### How the pressure was adjusted to set the density of SrTi2PbO6 (Pmm2)

For SrTi2PbO6 (Pmm2), we looked for the pressure at which the density was 6.267 g/cm³, give or take 0.200 g/cm³. We ran PBE in GPAW 26.7.0 at one setting after another. We restricted ourselves to 0, 4, 8, 12 and 16 GPa, because no calculations could be carried out at any other setting.

As a starting point we chose 16 GPa. The result was 7.050 g/cm³. At this point the value was too high. We knew that pressure raises the density, so we chose 12 GPa as the next setting, on the side that this pointed to. It gave 6.918 g/cm³. The value moved toward the target but did not reach it. We went further to 8 GPa, which gave 6.764 g/cm³. We had moved the right way but not far enough. The next run, further on at 0 GPa, gave 5.815 g/cm³. A linear estimate from the last two runs put the target near 3.8 GPa. We used 4 GPa, the closest setting we could take, and obtained 6.574 g/cm³. No available setting gave a value within the tolerance. The target of 6.267 g/cm³ was between the results for 0 GPa and 4 GPa, and since these two were neighbours, there was nothing left to test between them. We recorded 4 GPa as the closest, with 6.574 g/cm³, and noted that a straight line between the two results crossed the target at about 2.4 GPa.